Finding the pressure that gives HgO (C2/c) a chosen lattice parameter c

At which pressure does the lattice parameter c of HgO (C2/c) come to 6.33 Å, within 0.01 Å? We answer this with r2SCAN+D3(BJ) calculations in the unnamed code. We can run the calculation at 0, 1.5, 3, 4.5 and 6 GPa, and at no other setting.

The search begins at 0 GPa. This gives 6.61 Å. The value so far is too high. We know that pressure usually shortens the lattice parameters. The next setting is therefore 3 GPa. It gives 6.44 Å. A linear estimate puts the target at about 4.9 GPa. The closest setting we can use is 4.5 GPa. This yields 6.38 Å. Draw a straight line through the last two points. It meets the target near 5.7 GPa. At 6 GPa, the closest setting, we get 6.33 Å. The result is close enough to 6.33 Å. No further run is needed.